# Pressure needed for a given minimum direct gap in TlSnF3 (cubic perovskite)

The minimum direct gap of TlSnF3 (cubic perovskite) is to be brought to 1.567 eV, within 0.020 eV, by varying the pressure. Each run is a PBE calculation in VASP 6.6.1. Only the settings 0, 1.5, 3 and 4.5 GPa are available for runs.

A first run at 0 GPa yields 1.819 eV. Since the first run sat at one end of the range and came out too high, only the settings on the opposite side are left. 1.5 GPa is next and gives 1.679 eV. A straight line through the last two runs reaches the target at about 2.7 GPa. The nearest available setting is 3 GPa, which gives 1.557 eV. The result is close enough to 1.567 eV, and the search is complete after three runs.